**Maximum zone-centre phonon frequency without LO shift of TiSiC2 (R3m) as a function of strain along [0001] under uniaxial stress**

The strain along [0001] under uniaxial stress at which the maximum zone-centre phonon frequency without LO shift of TiSiC2 (R3m) equals 755.29 cm⁻¹, to within 2.00 cm⁻¹, is found by calculations in the unnamed plane-wave code with r2SCAN+D3(BJ)-ATM. Admissible settings: -1.6, -0.8, 0, +0.8 and +1.6 %. No intermediate values can be computed.

First run: 0 %, result 774.87 cm⁻¹. The value is too high, and the direction is not yet known. A second run at +0.8 % gives 765.33 cm⁻¹. From the last two runs, a straight line puts the target near +1.64 %. Taking the closest setting, +1.6 %, gives 755.63 cm⁻¹. The tolerance is met, so no further run is needed.

The following table gives all runs in chronological order.

```
strain (%)	max. phonon at Γ, no LO shift (cm⁻¹)
0	774.87
0.8	765.33
1.6	755.63
```